We determine the share of K replaced by Cs at which the Young's modulus of KH (rock salt) reaches 24.89 GPa within 0.80 GPa, using PBEsol calculations in VASP. The accessible settings are limited to 0, 25, 50, 75 and 100 %.

Starting from 100 %, the result is 18.11 GPa. Starting from the outermost setting produced a result that was too low. This leaves one side of the range, and 50 % is tried next, giving 20.64 GPa. Since the previous step did not go far enough, 25 % is tried and returns 22.89 GPa. From a straight line through the two latest results, the target lies near 3 %. We use 0 %, the closest setting, and obtain 26.70 GPa. The search ends without a match. Results for 0 % and 25 %, which are adjacent settings, bracket the target of 24.89 GPa, but both fall outside the tolerance. Of the two, 0 % comes closest at 26.70 GPa. Linear interpolation places the target near 12 %.

For reference, each run is given below in chronological order.

\begin{tabular}{lr}
\hline
share replaced (\%) & Young's modulus (GPa) \\
\hline
100 & 18.11 \\
50 & 20.64 \\
25 & 22.89 \\
0 & 26.70 \\
\hline
\end{tabular}